## Searching among films with (11-20) faces that contain arsenic for a given ionisation energy

We look for an ionisation energy of 4.682 eV, within 0.030 eV, among 11 films with (11-20) faces that contain arsenic. The candidates are calculated one after the other with PBEsol, run in the unnamed plane-wave code.

Earlier calculations give the mean nearest-neighbour distance of each candidate. The table below lists these values.

```
candidate           crystal structure                    film  mean nearest-neighbour distance (Å)
AlGa2BAs4(11-20)                 P3m1                   5.8 Å                                2.287
Ga2AsN(11-20)                     R3m                   5.4 Å                                2.040
In3AsPN(11-20)                   P3m1                   4.0 Å                                2.299
Ga2InSb2As(11-20)                P3m1                   8.6 Å                                2.585
CsCd4As3(11-20)                  R-3m                   4.5 Å                                2.720
Ga2SbAs(11-20)                      –  8 Å, As at the surface                                2.491
Ga5As3P2(11-20)                   R3m                   3.9 Å                                2.343
In2SbAs(11-20)                    R3m                  11.1 Å                                2.673
AlGa2SbAs2(11-20)                P3m1                   8.2 Å                                2.471
Al3Ga2SbAs4(11-20)                R3m                   4.1 Å                                2.420
AlInAsP(11-20)                    R3m                   8.1 Å                                2.428
```

Earlier results for films with (11-20) faces that contain arsenic show that those with a larger mean nearest-neighbour distance mostly have a lower ionisation energy. We use this to guide the choice. First in line is Ga5As3P2(11-20). The calculated ionisation energy is 5.360 eV. We are above the target, so the next crystal should have a larger mean nearest-neighbour distance. In2SbAs(11-20) fits, with 2.673 Å, and gives 4.684 eV. We are now within the tolerance, so this is the crystal the search was meant to find.